We want the biaxial strain in the (001) plane that brings the mean nearest-neighbour distance of In2IBr (Cm) to 3.060 Å, give or take 0.001 Å. Calculations with LDA, run in VASP, are used to find it. For reference, the available settings are -2, -1, 0, +1 and +2 %, and no others.

Starting at 0 %, the result is 3.065 Å. −2 % was chosen next because stretching a crystal usually moves its atoms apart and the last value was too high. It comes out at 3.056 Å.

A straight line through the last two runs reaches the target at about −1.1 %. The nearest setting available is −1 %, which gives 3.061 Å. That is near enough to 3.060 Å. Search finished after three runs.